# Picking a crystal by its bulk modulus from crystals that contain copper

One of 12 crystals that contain copper is wanted whose bulk modulus is 67.9 GPa within 5.0 GPa. The bulk modulus comes from PET-OMat-S runs in UPET, one crystal per run.

Previous calculations provide the formation energy for each candidate, shown in the table.

| candidate | structure | formation energy (eV/atom) |
|---|---|---|
| MgCuP | P-62m | −0.430 |
| Cu5AuSn6 | P-3m1 | −0.056 |
| BaGa4Cu3 | P4/mmm | −0.188 |
| Co2NiCu | I4/mmm | 0.107 |
| Co2NiCu | R-3m | 0.073 |
| Co3Cu | P4/mmm | 0.089 |
| Ca2CuGe | Amm2 | −0.388 |
| CdCuS2 | P3m1 | −0.321 |
| Co2Ni3Cu3 | P-4m2 | 0.087 |
| In4NiCu | I422 | −0.052 |
| Co2Ni2CuPd | P3m1 | 0.078 |
| CuIr | P4/mmm | 0.267 |

In earlier results for crystals that contain copper, formation energies and bulk moduli mostly rise together: a higher formation energy, a higher bulk modulus. The selection follows this trend.

The calculation for Co2NiCu (I4/mmm), the first candidate, yields 182.8 GPa. Above the target. Next is CdCuS2, whose formation energy is lower at −0.321 eV/atom, with a result of 61.9 GPa. The value falls short of the target, so the next candidate has a higher formation energy. BaGa4Cu3, at −0.188 eV/atom, gives 56.0 GPa. The result for BaGa4Cu3 moved away from the target, against the rule of thumb, so the formation energy is not all that matters. Since that is too low, Cu5AuSn6, with a higher formation energy of −0.056 eV/atom, is next. Result: 72.3 GPa. The crystal fits the target 67.9 GPa. The search is finished.